At which biaxial strain in the (0001) plane does the mean nearest-neighbour distance of MgZn3O4 (P3m1) come to 1.958 Å, within 0.002 Å? This is answered with calculations using PBEsol in VASP 6.6.1. At settings other than -2.4, -1.2, 0, +1.2 and +2.4 %, no runs could be done.

We start at +2.4 %, which gives 1.991 Å. Up to this point the value was too high. It is known that stretching a crystal usually moves its atoms apart, so the search moved to +1.2 % and obtained 1.982 Å.

A straight line through the last two runs reaches the target at about -2.0 %. The nearest available setting is -2.4 %, which gives 1.957 Å. This is within the tolerance, so the search ended after three runs.